The task: find the share of N replaced by As at which GaN (wurtzite) has a volume per atom of 16.0 Å³, give or take 0.6 Å³. Calculations with PBEsol, run in Quantum ESPRESSO, will answer it. Keep in mind that runs can only be done at the following settings: 0, 12.5, 50, 87.5 and 100 %.

As a first run, we take 12.5 %. This gives 12.5 Å³. Too low so far. One run is not enough to tell the direction, so the next calculation is at 87.5 %, giving 20.9 Å³. A straight line through the last two runs reaches the target at about 44 %. The nearest available setting is 50 %, which gives 16.3 Å³. That is within the tolerance of the target, so the search is finished.